## Selection of a crystal by volume per atom from crystals of space group Amm2

Calculations with PBEsol in VASP 6.6.1 are made for one candidate at a time, to find which of 12 crystals of space group Amm2 has a volume per atom of 16.21 Å³ within 0.70 Å³.

The table below gives the mean atomic mass, which is known beforehand for each candidate.

```
candidate    mean atomic mass (u)
Cd3HgTeSeS2                 101.1
Ag2BrCl                      82.8
Hf3Ti2NbN6                   67.3
Li8SnPbO8                    28.3
VMnB2                        31.9
Al4Ag3                       61.6
Sc2InN3                      41.1
Li4Mn4As3P                   41.9
Y2Mg3Ag5                     79.0
GaIn3AsP3                    72.8
CoNi2B3                      34.8
MgSb2                        89.3
```

Among crystals of space group Amm2, a larger volume per atom is mostly seen where the mean atomic mass is higher, according to earlier results. This guides the selection. The first candidate is Li8SnPbO8, for which a volume per atom of 10.70 Å³ is obtained. Too low a value is obtained, so the search moves to a higher mean atomic mass. For Li4Mn4As3P, with 41.9 u, the result is 14.04 Å³. This is too low, so a crystal with a higher mean atomic mass is taken next: Al4Ag3, with 61.6 u. It gives 16.65 Å³. This crystal is therefore the one sought, and the search is ended.